**Selecting from films with (11-20) faces a crystal of given surface energy**

This section follows a search among 11 films with (11-20) faces for a surface energy of 0.9 J/m², within 0.1 J/m², in which the candidates are calculated one at a time with PBEsol in Quantum ESPRESSO. The table below gives the mean nearest-neighbour distance of every candidate, taken from earlier calculations.

| candidate | crystal structure | film | mean nearest-neighbour distance (Å) |
|---|---|---|---|
| Hg2TeS(11-20) | R3m | 8.8 Å | 2.56 |
| Ag2F(11-20) | CdI2 type | 4.4 Å | 2.40 |
| Pb5SeS4(11-20) | R-3m | 4.2 Å | 2.70 |
| Ti2CO(11-20) | R-3m | 9.0 Å | 2.06 |
| CdHgS2(11-20) | P3m1 | 6.2 Å | 2.46 |
| CrN(11-20) | P6_3/mmc | 4.0 Å | 1.88 |
| ZrTiN2(11-20) | P-6m2 | 9.1 Å | 2.08 |
| CaSi2(11-20) | CdI2 type | 11.6 Å | 2.60 |
| MgTiO3(11-20) | R-3 | 7.6 Å | 1.88 |
| HfNbC2(11-20) | P-6m2 | 8.0 Å | 2.17 |
| ZrHf3N4(11-20) | R-3m | 8.0 Å | 2.16 |

Earlier results for films with (11-20) faces show that those with a larger mean nearest-neighbour distance mostly have a lower surface energy. This guides the choice among the candidates. The search starts with CdHgS2(11-20), and the result is 0.3 J/m². As the last result is too low, we move to Ag2F(11-20), whose mean nearest-neighbour distance is smaller at 2.40 Å, and obtain 0.9 J/m². This meets the target 0.9 J/m² within the tolerance, and the search among the crystals concludes after two runs.